### Target density for AlAs (zinc blende): search over the biaxial strain in the (111) plane

The density of AlAs (zinc blende) is to be brought to 3.635 g/cm³, within 0.008 g/cm³, by choice of the biaxial strain in the (111) plane. Runs at several settings are calculated with PET-MAD-S 1.6 in UPET 0.3.1. Only the settings -1, 0, +1 and +2 % can be used for the runs.

The search is started at 0 %, where 3.691 g/cm³ results.
Because stretching a crystal usually lowers its density, a value that is too high indicates on which side the next setting should lie. The setting +2 % was taken and yielded 3.579 g/cm³.
A straight line through the last two runs reaches the target at about +1.0 %. The nearest available setting, +1 %, gives 3.634 g/cm³.
With this, the target of 3.635 g/cm³ is met within the tolerance, and the search is ended.

The runs described in this section are listed below in chronological order.

\begin{tabular}{lr}
\hline
strain (\%) & density (g/cm³) \\
\hline
0 & 3.691 \\
2 & 3.579 \\
1 & 3.634 \\
\hline
\end{tabular}